Among 15 crystals of space group P3m1, one was sought with a bulk modulus of 53 GPa, within 2 GPa. The LDA calculations, run in CP2K 2026.2, took one candidate at a time.

Previous calculations supplied the starting point, namely the mean nearest-neighbour distance of each candidate, listed here.

```json
[
  {"candidate": "Ga4TeSeS2", "mean nearest-neighbour distance (Å)": 2.4113},
  {"candidate": "Al3AsP2", "mean nearest-neighbour distance (Å)": 2.3637},
  {"candidate": "CdHgTeS", "mean nearest-neighbour distance (Å)": 2.5932},
  {"candidate": "Ge2Sn", "mean nearest-neighbour distance (Å)": 2.5116},
  {"candidate": "AlGaInSb3", "mean nearest-neighbour distance (Å)": 2.6579},
  {"candidate": "AlInAsP", "mean nearest-neighbour distance (Å)": 2.4177},
  {"candidate": "InAgSe2", "mean nearest-neighbour distance (Å)": 2.5576},
  {"candidate": "Al4TeSeS2", "mean nearest-neighbour distance (Å)": 2.4221},
  {"candidate": "Mo4Te7Se", "mean nearest-neighbour distance (Å)": 2.6781},
  {"candidate": "Si5Ge", "mean nearest-neighbour distance (Å)": 2.3376},
  {"candidate": "GaInTeSe", "mean nearest-neighbour distance (Å)": 2.6119},
  {"candidate": "TiMoSeS3", "mean nearest-neighbour distance (Å)": 2.4082},
  {"candidate": "In4TeSeS2", "mean nearest-neighbour distance (Å)": 2.6175},
  {"candidate": "Hg2SeS", "mean nearest-neighbour distance (Å)": 2.5530},
  {"candidate": "Cd2HgTe3", "mean nearest-neighbour distance (Å)": 2.7944}
]
```

Among crystals of space group P3m1, a larger mean nearest-neighbour distance had mostly gone together with a lower bulk modulus in earlier results. The search made use of this.

Si5Ge was calculated first. Its bulk modulus came to 93 GPa.

Too high, and the search moved to a larger mean nearest-neighbour distance, choosing In4TeSeS2 (2.6175 Å), which gave 31 GPa.

According to a linear estimate, the target corresponded to a mean nearest-neighbour distance of about 2.5182 Å. The best match left was Ge2Sn, at 2.5116 Å, giving 60 GPa.

A linear estimate from the last two results pointed to a mean nearest-neighbour distance of roughly 2.5372 Å. The closest candidate left was Hg2SeS (2.5530 Å), which gave 60 GPa.

Since the value was above the target, CdHgTeS was tried next, with a larger mean nearest-neighbour distance of 2.5932 Å. The result was 52 GPa.

This crystal met the target, and the search ended there.